This section determines the thickness of a film with (11-20) faces at which Ga3InP4 (P3m1) attains an ionisation energy of 5.72 eV, within 0.02 eV, using PBE calculations carried out in VASP 6.6.1. Calculations are available at 4, 5.9, 7.9 and 9.9 Å and at no other settings.

At 5.9 Å, the starting point, the result is 5.58 eV. The value falls short of the target, but one run alone does not reveal which way the setting should change. A second run at 9.9 Å gives 5.36 eV. The value moved away from the target. A run at 4 Å, on the other side, yields 5.73 eV. That is close enough to the target of 5.72 eV, so no further run is needed.

Gathered here, in the order of their execution, are all the runs described in this section.

| thickness (Å) | ionisation energy (eV) |
|---|---|
| 5.9 | 5.58 |
| 9.9 | 5.36 |
| 4 | 5.73 |